# Setting the mean nearest-neighbour distance of BaHfAl2O6 (P4/mmm): a search over pressure

At which pressure does the mean nearest-neighbour distance of BaHfAl2O6 (P4/mmm) reach 1.94 Å, within 0.01 Å? This is answered with PET-MAD-S 1.6 calculations in UPET. Runs are available only at 0, 5, 10 and 20 GPa.

The search begins at 5 GPa, with a result of 1.98 Å.

The result so far is too high, and pressure usually brings the atoms closer together. This points to 20 GPa, which gives 1.94 Å.

This is within tolerance. The search ends.